Steering the product of resistivity and mean free path of IrO2 (rutile) with the pressure

The goal is to find the pressure at which the product of resistivity and mean free path of IrO2 (rutile) comes to 11.91 ×10⁻¹⁶ Ω m², give or take 0.01 ×10⁻¹⁶ Ω m². The tool for this is r2SCAN, run in the unnamed code. The calculations could be run only at 0, 1.5, 3 and 4.5 GPa.

A first run at 0 GPa returns 11.96 ×10⁻¹⁶ Ω m².

The first run sat at one end of the range of settings, and its result came out too high. That leaves settings on one side only. The next run, at 1.5 GPa, gives 11.91 ×10⁻¹⁶ Ω m². The value falls within the tolerance. With two runs, the search is complete.